Which of the films that contain antimony has the electron affinity we need

Out of 13 films that contain antimony, we want the one with an electron affinity of 2.585 eV within 0.050 eV. The electron affinity comes from PBEsol calculations in GPAW, done candidate by candidate. Before starting, it helps to have the band gap of each candidate at hand. These values come from earlier calculations:

```
candidate,crystal structure,film,band gap (eV)
Ga2In3Sb5(100),C2,10.1 Å,0.8
In2SbAs(110),–,"9 Å, Sb at the surface",0.6
SrCaSbI(110),P4/mmm,6.6 Å,0.8
ZnSnSb2(11-20),R3m,4.4 Å,0.5
KAg2SbTe4(100),I-42m,11.0 Å,0.5
NaZnSb(100),P4/nmm,8.8 Å,0.2
KSbO2(001),C2/c,6.9 Å,1.9
Al3Ga2Sb5(11-20),R3m,4.3 Å,1.3
GaIn2Sb3(010),Imm2,13.5 Å,0.3
NaSbTeSe(11-20),R3m,8.4 Å,1.0
NbCo2SbS2(100),Pmn2_1,3.6 Å,0.2
Al2GaSb3(100),Imm2,8.7 Å,0.6
Al2Ga3Sb5(100),Imm2,8.7 Å,0.6
```

To pick candidates we lean on earlier results for films that contain antimony: those with a larger band gap mostly have a smaller electron affinity.

1. We start with NbCo2SbS2(100), which gives 4.605 eV.
2. The result is above the target. We move to a larger band gap and pick KSbO2(001) (1.9 eV), which gives 2.608 eV.

Target reached: KSbO2(001) comes out at 2.608 eV, close enough to 2.585 eV.